Here we search for the biaxial strain in the (001) plane that brings the volume per atom of FeNiB2 (Amm2) to 7.689 Å³, to within 0.007 Å³. Each trial is a calculation with MACE-MPA-0 in MACE 0.3.16. Only -1.5, -1, -0.5 and 0 % are available as settings for the runs, and any answer must be chosen from among them.

The first run is made at 0 % and gives a value of 7.827 Å³. Because the current value is too high, we need to push it the other way. Here a basic physical fact helps: stretching a crystal usually gives it more volume. Following it, we choose -1 % and obtain 7.737 Å³.

A straight line through the last two runs reaches the target at about -1.53 %. The nearest setting available is -1.5 %, and it gives 7.693 Å³. With 7.693 Å³ at -1.5 %, we have reached the target of 7.689 Å³. The search took three runs.